**GaInO3 (R-3): the biaxial strain in the (0001) plane for a given in-plane stress**

At which biaxial strain in the (0001) plane does the in-plane stress of GaInO3 (R-3) reach -3.362 GPa, within 0.700 GPa? Calculations with SevenNet-l3i5+D3(BJ) in SevenNet 0.13.0 answer this. Runs are possible only at -2, -1, +1 and +2 %.

The first run, at -2 %, gives -7.498 GPa. So far the value is too low. It is known that more stretching needs more tensile stress. This points to -1 % as the next setting. The result is -3.650 GPa. This lies within the tolerance. The search ends after two runs.